Target volume per atom: a search over crystals of space group P-3m1 that contain iodine

Which of 13 crystals of space group P-3m1 that contain iodine has a volume per atom of 17.440 Å³, within 1.000 Å³? The volume per atom is calculated one candidate at a time with r2SCAN in VASP 6.6.1. The candidates and their known mean atomic mass are listed here.

```
candidate   mean atomic mass (u)
Rb2AgI3                   109.92
Cs3Sn2PbI9                132.36
Cs3SnPb2I9                138.26
Li6I3N                     43.63
Cs3Sb2I9                  127.45
CsRbI2                    118.04
K2AgI3                     94.46
KAgI2                     100.19
Na2AgI3                    89.09
Cs3As2I9                  120.76
Cs2V2I3Br3                 98.81
Sc3C2I                     47.63
KTlI2                     124.32
```

For crystals of space group P-3m1 that contain iodine, a higher mean atomic mass mostly goes with a larger volume per atom. The choice of candidate follows this.

The first candidate is Cs3Sb2I9. Its volume per atom comes out at 47.349 Å³. Too high. Next is Sc3C2I, whose mean atomic mass is lower at 47.63 u. The result is 17.128 Å³. This crystal matches the target. No further candidates are needed.